# Sheets that contain oxygen selected by their electron affinity

We ask which of 14 sheets that contain oxygen has an electron affinity of 4.8 eV, within 0.2 eV. The electron affinity is calculated with HSE06@PBE in GPAW, one candidate at a time. The geometries were taken from an earlier relaxation with PBEsol.

Earlier calculations provide the band gap for all of the candidates, summarised in the table that follows.

```
candidate  band gap (eV)
WO2                  2.2
BiClO                3.8
ZrHfO4               6.5
PbSO4                5.3
W3MoO8               2.1
YBiCl2O2             5.0
ZnWO4                5.6
CdPb5O6              3.3
WMoO4                1.9
Zn2In2O5             2.9
ZnSeO4               3.4
AlHSO                4.6
Na2SnH6O6            5.7
GaClO                2.4
```

Earlier results for sheets that contain oxygen show that those with a larger band gap mostly have a smaller electron affinity. This trend guides the choice among the candidates.

1. A first calculation on CdPb5O6 yields 2.1 eV.
2. Since the value is too low, we move to a crystal with a smaller band gap, namely WMoO4 at 1.9 eV. Its result is 4.9 eV.

The search thus ends with this crystal, which matches the target of 4.8 eV within the tolerance. In total it took two runs.